Which of 10 films that contain vanadium had a density of states near the Fermi level of 1.1 states/eV per atom, within 0.1 states/eV per atom? To find out, we calculated the density of states near the Fermi level of one candidate at a time, using PBE in CP2K.

We began by looking up the mean nearest-neighbour distance of each candidate, which earlier calculations had already provided. These values are collected here.

| candidate | crystal structure | film | mean nearest-neighbour distance (Å) |
|---|---|---|---|
| Ta2VC3(110) | – | 9 Å, V at the surface | 2.1059 |
| NbV3C2(10-10) | – | 10 Å, Nb at the surface | 2.0174 |
| TaV(100) | Cmmm | 9.6 Å | 2.6251 |
| VPt2(001) | Immm | 12.6 Å | 2.7056 |
| HfTiV2S4(010) | – | 12 Å, Hf at the surface | 2.3725 |
| VN(110) | zinc blende | 10.8 Å | 1.8693 |
| HfV3(100) | Cmmm | 9.2 Å | 2.4653 |
| V2WGe6(001) | C222 | 13.3 Å | 2.5475 |
| VW2Si2Ge(110) | – | 9 Å, V at the surface | 2.5737 |
| VB(001) | Cmcm | 8.9 Å | 1.9721 |

From earlier results we knew that, for films that contain vanadium, the density of states near the Fermi level mostly rose with the mean nearest-neighbour distance. So when we needed a higher density of states near the Fermi level, we looked at candidates with a larger mean nearest-neighbour distance.

As the first candidate we took VB(001). The result was 0.5 states/eV per atom. The last value was too low, so we looked for a larger mean nearest-neighbour distance. With 2.6251 Å, TaV(100) fit, and it gave 1.1 states/eV per atom. The value lay within the tolerance, so this crystal was the one, and the search was complete after two runs.